## The maximum atomic spin moment across crystals that contain nickel and the search for a chosen value

This section seeks, among 8 crystals that contain nickel, a crystal whose maximum atomic spin moment equals 1.340 μB to within 0.100 μB, with each candidate calculated in turn using PBE as implemented in PySCF. Structural relaxation had been performed earlier with PBEsol, and the resulting crystal structures were used as they were.

As a starting point, the table below collects the density of states near the Fermi level of each candidate, as obtained in earlier calculations.

| candidate | structure | DOS within 0.2 eV of the Fermi level (states/eV per atom) |
|---|---|---|
| MnFeNiPd | P4mm | 0.63 |
| ErNi4Au | F-43m | 2.54 |
| CoNiSi | half-Heusler | 1.47 |
| Fe2Ni3Pt3 | P4mm | 0.81 |
| FeNi | P4/mmm | 0.59 |
| MnNi3 | Cu3Au type | 0.89 |
| Ni2Pd | P-6m2 | 1.93 |
| MnFeNiPt | P4mm | 0.66 |

Previous results for crystals that contain nickel suggest an opposing trend: where the density of states near the Fermi level is higher, the maximum atomic spin moment is mostly smaller, and the search draws on this. For the first candidate, MnNi3, the result is 3.397 μB. Since this is too high, a crystal with a higher density of states near the Fermi level is taken next: Ni2Pd, with a density of states near the Fermi level of 1.93 states/eV per atom, which gives 0.762 μB. A linear estimate from the two latest results gives a density of states near the Fermi level of about 1.70 states/eV per atom for the target, and CoNiSi, which at 1.47 states/eV per atom comes nearest among the remaining crystals, gives 1.297 μB. The search therefore ends with this crystal, which matches the target of 1.340 μB after three runs.